**A crystal with a chosen density among crystals of three elements**

For 15 crystals of three elements I look for a density of 4.832 g/cm³, allowing 0.200 g/cm³. The density is calculated in CP2K with PBE, one candidate after another. The table below gives the known mean atomic mass of all candidates.

<table>
<tr><th>candidate</th><th>structure</th><th>mean atomic mass (u)</th></tr>
<tr><td>LaLuS2</td><td>P4/mmm</td><td>94.50</td></tr>
<tr><td>VRuSi</td><td>half-Heusler</td><td>60.03</td></tr>
<tr><td>NiPd2Si6</td><td>P-3m1</td><td>48.89</td></tr>
<tr><td>RbKH2</td><td>P4/mmm</td><td>31.65</td></tr>
<tr><td>Zr2VW3</td><td>Cmmm</td><td>130.82</td></tr>
<tr><td>Li4NiF7</td><td>F-43m</td><td>18.29</td></tr>
<tr><td>NbSiC2</td><td>P3m1</td><td>36.25</td></tr>
<tr><td>HfSnO4</td><td>I4_1/amd</td><td>60.20</td></tr>
<tr><td>NbWSi4</td><td>Amm2</td><td>64.85</td></tr>
<tr><td>GaIn5As6</td><td>Cm</td><td>91.11</td></tr>
<tr><td>FeCoB</td><td>Fmmm</td><td>41.86</td></tr>
<tr><td>MgSiN2</td><td>R-3m</td><td>20.10</td></tr>
<tr><td>Ge2SnPb</td><td>Pmn2_1</td><td>117.79</td></tr>
<tr><td>Zr6ZnNi</td><td>Pm-3</td><td>83.93</td></tr>
<tr><td>LaAlO3</td><td>cubic perovskite</td><td>42.78</td></tr>
</table>

Earlier results for crystals of three elements show that those with a higher mean atomic mass mostly have a higher density, and I use this to guide the choice. A first calculation, for NbWSi4, gives a density of 7.434 g/cm³. That is too high, so I turn to a crystal with a lower mean atomic mass: RbKH2, whose mean atomic mass is 31.65 u. It gives 2.183 g/cm³. From the last two results, a straight line points to a mean atomic mass of about 48.40 u. I take NiPd2Si6, whose mean atomic mass of 48.89 u is the closest remaining, and get 5.246 g/cm³. A straight line through the last two results puts the target at a mean atomic mass of about 46.56 u. Of the candidates left, LaAlO3 comes nearest with 42.78 u, and it gives 6.383 g/cm³. The result for LaAlO3 moved away from the target, against the rule of thumb, so mean atomic mass is not all that counts. I continue the search. Since the result lies above the target, I choose a candidate with a lower mean atomic mass. It is NbSiC2 (36.25 u), and the result is 4.866 g/cm³. The search is complete after five runs, since this is the crystal sought.